Among 9 crystals with the antifluorite structure, we are looking for one with a mean nearest-neighbour distance of 2.775 Å, within 0.020 Å. We compute the mean nearest-neighbour distance for one crystal after another, using PBE in Quantum ESPRESSO 7.5.

To guide the choice we have the mean atomic mass for all candidates, as listed here.

| candidate | mean atomic mass (u) |
|---|---|
| In2Pt | 142 |
| Be2C | 10 |
| Ga2Cu | 68 |
| V2Ni | 54 |
| Zn2Au | 109 |
| In2Bi | 146 |
| In2Cu | 98 |
| Al2Cu | 39 |
| Mg2Ge | 40 |

For crystals with the antifluorite structure, earlier results suggest that a higher mean atomic mass mostly goes with a larger mean nearest-neighbour distance. That tells us which candidate to try. Our first choice is Ga2Cu, and we get 2.532 Å. As the result falls short of the target, In2Cu, with a higher mean atomic mass of 98 u, is calculated next and gives 2.765 Å. So this crystal is the one we wanted, and we are done.